# Finding the biaxial strain in the (001) plane that gives SrZrO3 (Pnma) the minimum direct gap I want

To find the biaxial strain in the (001) plane at which SrZrO3 (Pnma) has a minimum direct gap of 5.65 eV (within 0.01 eV), I ran a series of HSE06@PBE calculations with GPAW. These calculations start from structures that had already been relaxed with PBEsol. Only 0, +0.75, +1.5 and +2.25 % are available as settings for the runs.

At 0 %, the first result is 5.76 eV.

The first run used the setting at the very end of the range, and its result was too high, so the search continued with the settings on the only side left, beginning with +1.5 %. It gave 5.66 eV.

This is close enough to the target of 5.65 eV, and the search ends after two runs.